Search among crystals of the WC type for a given formation energy

This search covers 8 crystals of the WC type. The target formation energy is 0.82 eV/atom, within 0.05 eV/atom. Candidates are calculated one after the other with PBE+D3(BJ) in VASP.

Earlier calculations give the mean nearest-neighbour distance of each candidate. The table lists them.

| candidate | mean nearest-neighbour distance (Å) |
|---|---|
| LuTe | 3.0201 |
| InN | 2.3711 |
| SiC | 2.0727 |
| BiP | 2.9088 |
| GaN | 2.1665 |
| BP | 2.1577 |
| MoN | 2.1724 |
| CdS | 2.7491 |

For crystals of the WC type, earlier results link mean nearest-neighbour distance and formation energy. A larger mean nearest-neighbour distance mostly comes with a lower formation energy. The choice below follows this.

First candidate: BiP. Its formation energy comes out at 0.23 eV/atom. The result is too low. Next is a crystal with a smaller mean nearest-neighbour distance: CdS, with 2.7491 Å. It gives -0.41 eV/atom. This step went away from the target, although the rule of thumb said otherwise. So the mean nearest-neighbour distance does not explain everything. CdS is set aside, and the search continues. To bring the value up toward the target, SiC was taken next for its smaller mean nearest-neighbour distance of 2.0727 Å. The result was 0.94 eV/atom. A straight line through the last two results puts the target at a mean nearest-neighbour distance of about 2.1328 Å. Of the candidates left, BP comes nearest with 2.1577 Å, and it gives 0.79 eV/atom. This crystal is the one sought. The search ends.